At which share of Sn replaced by Ge does the volume per atom of SnSe (rock salt) come to 22.2 Å³? We accept results within 0.2 Å³. The calculations use rev-vdW-DF2 in VASP. Only the following settings are possible for the runs: 0, 25, 50, 75 and 100 %.

At 25 %, the first run gives 26.1 Å³. The value is too high. With only one run, we do not know which direction helps. We try 75 % next and get 23.7 Å³. The last step helped, but it was too small. The next run is at 100 %, further on. It gives 22.3 Å³. So the target of 22.2 Å³ is met within the tolerance. It took three runs.